Using PET-OMAD-S+D3(BJ) in UPET 0.3.1, I calculated the bulk modulus for one candidate at a time, to find which of 13 crystals that contain scandium reaches 225.4 GPa within 6.0 GPa.

Earlier calculations provide the volume per atom for all of the candidates, which I list here.

| candidate | structure | volume per atom (Å³) |
|---|---|---|
| ScInN2 | P3m1 | 14.463 |
| YSc2AlN4 | Cccm | 11.137 |
| Y2ScAlN4 | Cm | 11.954 |
| ScGa2In3P6 | Cm | 22.939 |
| ScAl3N4 | Pm-3m | 8.977 |
| Sc2Al3GaN6 | Amm2 | 9.334 |
| YSc2N3 | P-3m1 | 11.872 |
| ScGa5N6 | P3m1 | 11.623 |
| Sc6AlN7 | R-3m | 10.456 |
| YSc2InN4 | Cmmm | 12.028 |
| YSc4InN6 | Cm | 11.634 |
| ScAsTe2Se | R3m | 24.202 |
| Sc2AlIn2N5 | R3m | 10.886 |

For crystals that contain scandium, earlier results indicate that the bulk modulus is mostly lower where the volume per atom is larger. The choice of candidates followed this.

1. For Y2ScAlN4, the first candidate, the result was 180.0 GPa.
2. To bring the value up, the next crystal needed a smaller volume per atom. I took ScAl3N4, with 8.977 Å³, and the result was 232.2 GPa.
3. Joining the last two results by a straight line suggests a volume per atom of about 9.365 Å³. I took Sc2Al3GaN6 (9.334 Å³), the nearest of those left, and obtained 235.3 GPa.
4. The result for Sc2Al3GaN6 moved away from the target, against the rule of thumb, so the volume per atom is evidently not all that counts. I continued the search nonetheless. As the value was too high, I moved to Sc6AlN7, whose volume per atom of 10.456 Å³ is larger. It gave 223.0 GPa.

The target is met by Sc6AlN7, at 223.0 GPa, after four runs in all.